At which pressure does the Debye temperature of KH (rock salt) reach 360.6 K, within 1.0 K? LDA calculations in VASP 6.6.1 answer this. Calculations are available only at the following settings: 0, 1.5, 3 and 6 GPa.

The first run, at 3 GPa, gives 355.2 K. This is too low, and one run does not show which way to go. A second run at 1.5 GPa gives 348.2 K. The change moved away from the target. A run on the other side, at 6 GPa, gives 360.2 K. The target of 360.6 K is thus met within the tolerance, and the search stops here.